## Search over biaxial strain in the (10-10) plane for the target volume per atom of Te (P3_121)

Runs with PBEsol+D3 in SIESTA determine at which biaxial strain in the (10-10) plane the volume per atom of Te (P3_121) equals 32.1 Å³, within 0.1 Å³. We can run calculations only at 0, +0.5, +1 and +1.5 %.

We start at 0 % and obtain 31.6 Å³. Because stretching a crystal usually gives it more volume, a result that is too low points to +1 % as the next setting. That run gives 31.9 Å³. From a linear estimate on the last two points, the target lies at about +1.67 %. The run at the nearest setting, +1.5 %, gives 32.1 Å³. The result matches the target of 32.1 Å³ within the tolerance, and the search stops after three runs.